# GaSb (wurtzite) and the strain along [11-20] under uniaxial stress needed for a target uniaxial stress

To find where the uniaxial stress of GaSb (wurtzite) comes to 1.11 GPa, within 0.20 GPa, we vary the strain along [11-20] under uniaxial stress and calculate each setting with r2SCAN in VASP. We can compute the crystal only at -2.4, -1.2, +1.2 and +2.4 %.

The first run, at +2.4 %, gives 2.03 GPa. The value so far is too high. Since more stretching needs more tensile stress, the next run moves to -1.2 %, which gives -1.15 GPa.

A linear estimate places the target around +1.4 %. We take the nearest setting, +1.2 %, and obtain 1.06 GPa. This result lies close enough to the target of 1.11 GPa, and the search ends after three runs.